Which of these 12 crystals with the zinc-blende structure has an elastic constant C44 of 48 GPa, within 2 GPa? Each candidate is calculated in turn, with MACE-MPA-0 in MACE. The table lists the mean nearest-neighbour distance of each candidate. The values come from earlier calculations.

| candidate | mean nearest-neighbour distance (Å) |
|---|---|
| CdO | 2.2302 |
| HgTe | 2.8876 |
| SiSn | 2.6073 |
| GeSn | 2.6447 |
| ZnSe | 2.4891 |
| ZnS | 2.3589 |
| AlAs | 2.4762 |
| InSb | 2.8628 |
| ZnO | 2.0059 |
| HgSe | 2.7236 |
| SiC | 1.8994 |
| ZnTe | 2.6869 |

The choice rests on earlier results for crystals with the zinc-blende structure. In these, the elastic constant C44 mostly falls as the mean nearest-neighbour distance rises.

1. The first candidate is SiC. Its elastic constant C44 comes out at 228 GPa.
2. Too high. Next comes a crystal with a larger mean nearest-neighbour distance, HgTe (2.8876 Å). Result: 21 GPa.
3. The last two results define a straight line. It meets the target near a mean nearest-neighbour distance of 2.7587 Å. Closest left: HgSe, at 2.7236 Å, giving 21 GPa.
4. The value falls short. The choice moves to a smaller mean nearest-neighbour distance: SiSn, at 2.6073 Å. It gives 32 GPa.
5. A straight line through the last two results puts the target at a mean nearest-neighbour distance of about 2.4381 Å. Of the candidates left, AlAs comes nearest, at 2.4762 Å. It gives 49 GPa.

The tolerance is met, so this is the crystal we wanted.